Target: a band gap of 1.39 eV, within 0.09 eV, among 8 crystals that contain zinc. Each candidate is calculated in turn with MN12-SX in VASP 6.6.1. All structures had been relaxed with r2SCAN before these calculations. Known values of the mean atomic mass for the candidates:

```
candidate,mean atomic mass (u)
ZnCd2SeS2 (Imm2),72
VZn2N3 (Cmc2_1),37
Zn3HgS4 (P3m1),66
Zn2PN3 (Cmc2_1),34
TaZn2N3 (Cmc2_1),59
Zn2BeTeSe2 (P3m1),71
Zn2CdTeSe2 (P3m1),88
MgZn2TeSe2 (P3m1),73
```

Earlier results for crystals that contain zinc show that those with a higher mean atomic mass mostly have a smaller band gap, which guides the choice.

VZn2N3 comes first and gives 2.46 eV. The value is above the target. A candidate with a higher mean atomic mass, TaZn2N3 at 59 u, gives 3.57 eV. The result for TaZn2N3 runs against the rule of thumb and away from the target, showing that more than the mean atomic mass counts. The search goes on. Since the value exceeds the target, Zn2CdTeSe2 follows, with a higher mean atomic mass (88 u) and a result of 0.71 eV. Since the value falls short of the target, MgZn2TeSe2 follows, with a lower mean atomic mass (73 u) and a result of 1.44 eV. This is within tolerance of the target, 1.39 eV, so this crystal is the one sought. The search took four runs.